### Selection of a crystal by density of states near the Fermi level from crystals of space group Pmn2_1 that contain boron

Which of 13 crystals of space group Pmn2_1 that contain boron has a density of states near the Fermi level of 0.511 states/eV per atom, within 0.020 states/eV per atom, is determined with PBEsol in VASP, the density of states near the Fermi level being calculated for one candidate at a time. For each candidate, the volume per atom from earlier calculations is shown in the table.

```
candidate  volume per atom (Å³)
Mn2GaB                   10.915
ZnNiB                    10.487
CoPtB2                    9.311
CrCoB2                    7.901
ZnSiB2C                  12.407
CoNiB2                    7.702
MnCoB2                    7.805
NiAuB                    11.660
HgSnB2C                  15.574
FeCoB2                    7.637
ScTaB2                   11.854
HgSiB2C                  13.490
Mn2GeB                   10.777
```

The choice is guided by earlier results for crystals of space group Pmn2_1 that contain boron, in which those with a larger volume per atom mostly have a lower density of states near the Fermi level.

For CrCoB2, taken first, the density of states near the Fermi level is found to be 0.860 states/eV per atom. This is too high, so a crystal with a larger volume per atom is taken next: ScTaB2, with 11.854 Å³. It gives 0.512 states/eV per atom. This crystal matches the target of 0.511 states/eV per atom, and the search is stopped.